**Finding a target mean nearest-neighbour distance among crystals that contain indium**

Among 11 crystals that contain indium, the task is to find one with a mean nearest-neighbour distance of 2.829 Å, within 0.020 Å. Candidates were run with PBEsol in VASP, one by one.

For each candidate the mean atomic mass is already known. It is listed here.

```
candidate            mean atomic mass (u)
AlInP2 (I-42d)                      50.94
In2Ag2Au3Bi3 (C2/m)                166.32
InNi (P6/mmm)                       86.76
Na3Ga2In3N6 (P-6)                   45.49
Ga3In2Sb5 (R3m)                    104.76
In7P6N (Imm2)                       71.69
Ga4InAs2P3 (R3m)                    63.65
AlGaInP3 (Imm2)                     50.74
Ga2In2Sb3P (Fmm2)                   95.67
Al2In2Sb2PN (P3m1)                  71.51
InCd2Pd (F-43m)                    111.52
```

For crystals that contain indium, previous calculations suggest a simple rule: where the mean atomic mass is higher, the mean nearest-neighbour distance is mostly larger. The next candidate is picked accordingly.

1. A first calculation for Al2In2Sb2PN yields a mean nearest-neighbour distance of 2.327 Å.
2. Too low, so we looked for a higher mean atomic mass. The choice is In2Ag2Au3Bi3, whose mean atomic mass is 166.32 u, and the result is 2.820 Å.

The search is finished: this is the crystal that was sought, found after two runs.